### Matching a wanted minimum direct gap among crystals of space group P3_121

We look for a crystal among 8 crystals of space group P3_121 with a minimum direct gap of 1.408 eV, to within 0.200 eV. Each run covers one candidate, with LDA in GPAW 26.7.0.

Known mean nearest-neighbour distance of the candidates, from earlier calculations:

```
candidate  mean nearest-neighbour distance (Å)
Al2O3                                   1.7284
Se                                      2.4465
HgTe                                    2.7200
TiO2                                    1.7938
SiO2                                    1.6197
Ga2O3                                   1.8364
BeF2                                    1.5431
GeO2                                    1.7546
```

In earlier results for crystals of space group P3_121, the minimum direct gap is mostly smaller where the mean nearest-neighbour distance is larger. This is used to pick candidates.

We start with Al2O3. Its minimum direct gap comes out as 3.629 eV. The result is above the target, so the next candidate has a larger mean nearest-neighbour distance. Ga2O3, at 1.8364 Å, gives 1.349 eV. That matches the target of 1.408 eV, so this crystal is the one sought. The search ends after two runs.